Search over strain along [001] under uniaxial stress for a prescribed mean nearest-neighbour distance of Ir3Ge7 (Im-3m)

Target: mean nearest-neighbour distance of Ir3Ge7 (Im-3m) equal to 2.5259 Å, tolerance 0.0004 Å. Variable: strain along [001] under uniaxial stress. Method: PBEsol. Program: VASP. Runs are available only at the following settings: -1, -0.5, 0, +0.5 and +1 %.

At 0 %, the calculated value is 2.5283 Å. Because stretching a crystal usually moves its atoms apart, and the value obtained so far is too high, the search moves to -1 %. This run gives 2.5240 Å. From a linear estimate the target lies at about -0.56 %. At -0.5 %, the nearest available setting, the value is 2.5261 Å. This value lies within the tolerance around the target of 2.5259 Å, so the search stops here.